The aim is to find, among 12 crystals that contain antimony, one with a mean nearest-neighbour distance of 2.7246 Å (tolerance 0.0200 Å). Each candidate is calculated in turn with r2SCAN+rVV10 in VASP.

The table lists the candidates and their mean atomic mass, which is known in advance.

```
candidate     structure  mean atomic mass (u)
GaBi2SbTe6           Cm                   138
InAuSb2            P3m1                   139
Ge2SnSb2Se6         R3m                    89
Ge2BiSbS5           R3m                    71
GeSnSb2Te5          R3m                   119
GaIn3Sb3P          Pmm2                   101
Zn3Sb        Cu3Au type                    79
AlBSb2             P3m1                    70
GeBiSbTe4            Pm                   131
AlAgSb2Se5         P3m1                    86
GeSb2Te2S2          R3m                    91
AlBSbN               Cm                    43
```

Among crystals that contain antimony, a higher mean atomic mass has mostly gone with a larger mean nearest-neighbour distance in earlier results, so the search uses that. The first run, for GeSb2Te2S2, gives 2.7903 Å. Above target, so the next candidate has a lower mean atomic mass: Ge2SnSb2Se6 at 89 u. It gives 2.7367 Å. That is close enough to 2.7246 Å to be within the tolerance, so this crystal is the one sought.